For Ba2SrTi3O9 (Cmmm), we search for the biaxial strain in the (001) plane that gives a mean nearest-neighbour distance of 2.149 Å, within 0.002 Å. Each run uses r2SCAN in VASP 6.6.1. We pick the answer from -2, -1, 0, +1 and +2 %, because those are the only settings we can run.

At 0 %, the first calculation yields 2.142 Å. The current value is too low. Physics tells us that stretching a crystal usually moves its atoms apart. On that basis we pick +2 % next and get 2.153 Å. A straight line through the last two points meets the target at roughly +1.3 %. At +1 %, the nearest setting, we get 2.149 Å. That is within the tolerance, so no further runs are needed.